Selection of crystals that contain copper by formation energy

Which of 11 crystals that contain copper has a formation energy of -0.9806 eV/atom, to within 0.0400 eV/atom? To answer this, the formation energy is calculated for individual candidates in turn, using SevenNet-0 in SevenNet 0.13.0. For each candidate, the mean nearest-neighbour distance is already known from previous calculations and is listed below.

```json
[
  {"candidate": "CuPb2TeO6", "structure": "I4/m", "mean nearest-neighbour distance (Å)": 2.117},
  {"candidate": "CoCu", "structure": "R-3m", "mean nearest-neighbour distance (Å)": 2.492},
  {"candidate": "BeCu3S4", "structure": "P-43m", "mean nearest-neighbour distance (Å)": 2.176},
  {"candidate": "Ni3Cu3Sn2", "structure": "Pmm2", "mean nearest-neighbour distance (Å)": 2.598},
  {"candidate": "AlCuRh", "structure": "Pmmm", "mean nearest-neighbour distance (Å)": 2.499},
  {"candidate": "Co3NiCu2", "structure": "C2/m", "mean nearest-neighbour distance (Å)": 2.481},
  {"candidate": "Cu3AgPt", "structure": "R3m", "mean nearest-neighbour distance (Å)": 2.592},
  {"candidate": "Al5Cu4Ag3", "structure": "Cmm2", "mean nearest-neighbour distance (Å)": 2.565},
  {"candidate": "Na2CuGe2O6", "structure": "P2_1/c", "mean nearest-neighbour distance (Å)": 1.868},
  {"candidate": "InCuO2", "structure": "R3m", "mean nearest-neighbour distance (Å)": 2.084},
  {"candidate": "HfCu2Si2", "structure": "I4/mmm", "mean nearest-neighbour distance (Å)": 2.422}
]
```

Among crystals that contain copper, a larger mean nearest-neighbour distance has in earlier results mostly gone with a higher formation energy. The choice of candidates is guided accordingly.

The first candidate is Cu3AgPt, whose formation energy comes out as 0.0251 eV/atom.

To lower the result, the next crystal has a smaller mean nearest-neighbour distance: CuPb2TeO6, at 2.117 Å. Its calculation gives -0.9974 eV/atom.

This crystal matches the target of -0.9806 eV/atom within the tolerance. The search ends after two runs.